A target bulk modulus among crystals that contain vanadium

We look for a crystal among 10 crystals that contain vanadium whose bulk modulus is 115.86 GPa, to within 6.00 GPa. Candidates are calculated one by one with MACE-MPA-0 in MACE. Earlier calculations give the formation energy for every candidate, as shown in the following table.

```
candidate     structure  formation energy (eV/atom)
V2GeSnC2           P3m1                        0.33
Zr3VN4             Cmmm                       -1.50
HfTiV2N4           P2/m                       -1.38
ZrHfV2N4         P4/mmm                       -1.35
Zr3Ti3V2C4N4       P2/m                       -1.18
VCr2AlSe6            R3                       -0.64
VCr3Si4              R3                       -0.35
TiVSi2           P4/mmm                       -0.23
VNiPt              Pmmm                       -0.39
ZrV4N5             R-3m                       -1.14
```

For crystals that contain vanadium, earlier results suggest that a higher formation energy usually comes with a lower bulk modulus, and the search follows this.

Starting with VCr3Si4, we obtain 174.28 GPa. The result lies above the target, so the search moves to a higher formation energy. V2GeSnC2, at 0.33 eV/atom, gives 104.90 GPa. The value lies below the target. The next candidate, TiVSi2, has a lower formation energy of -0.23 eV/atom and yields 113.78 GPa. This is the crystal we were looking for, and the search ends here.